Finding the biaxial strain in the (001) plane that gives AlN (rock salt) a chosen mean nearest-neighbour distance

Task: find the biaxial strain in the (001) plane that gives AlN (rock salt) a mean nearest-neighbour distance of 1.997 Å, within 0.004 Å. The answer comes from PBEsol calculations done in VASP. A run can be set up at -3.6, -2.4, -1.2 and 0 %, but not at any other setting.

The search starts at 0 %. The result is 2.022 Å.

The current result is too high, and stretching a crystal usually moves its atoms apart. The search therefore continues with -2.4 %, which gives 1.974 Å.

A straight line through the last two points crosses the target at about -1.2 %. Of the available settings, -1.2 % is nearest. It gives 1.998 Å.

This result is close enough to the target, so no further run is needed.